**Finding the biaxial strain in the (0001) plane that sets the volume per atom of SnPbTeS (R3m)**

We look for the biaxial strain in the (0001) plane that brings the volume per atom of SnPbTeS (R3m) to 28.3 Å³. A deviation of 0.1 Å³ is allowed. The method is PBEsol, in GPAW. We can run the calculation at -1.2, 0, +1.2 and +2.4 % only.

Start at 0 %. The result is 28.0 Å³.

The result is too low. Recall that stretching a crystal usually gives it more volume. We therefore try +1.2 % and get 28.3 Å³.

The result is close enough to 28.3 Å³. The search ends after two runs.